**Finding the biaxial strain in the (100) plane that gives GaIn3P4 (Cm) the wanted density**

So here's the problem: for GaIn3P4 (Cm), what biaxial strain in the (100) plane gives a density of 4.436 g/cm³, to within 0.007 g/cm³? We'll work it out with PBE calculations in VASP. The set of possible runs is limited to -1, -0.5, 0, +0.5 and +1 %.

So first we try 0 %. That gives 4.469 g/cm³. The value so far is too high. We know that stretching a crystal usually lowers its density, so the next setting should lie on the side that corrects this. That points to +0.5 %, which gives 4.435 g/cm³. This is close enough to the target of 4.436 g/cm³, and we can stop.